**Tuning the in-plane stress of Ba3Al2Si2 (Immm) by biaxial strain in the (100) plane**

Target: in-plane stress of Ba3Al2Si2 (Immm) equal to −1.2 GPa ± 0.2 GPa, varying the biaxial strain in the (100) plane. Method: PET-OMAD-S, run in UPET 0.3.1. Calculations are available only at the following settings: -3, -1.5, +1.5 and +3 %.

At +1.5 % the calculation yields 1.1 GPa. It is known that more stretching needs more tensile stress. With the present value too high, the next run uses −3 % and gives −2.4 GPa.

A straight line through the two most recent runs puts the target at roughly −1.5 %. The next run uses −1.5 %, the closest possible setting, and yields −1.2 GPa. The deviation from −1.2 GPa is within the tolerance. The search is complete after three runs.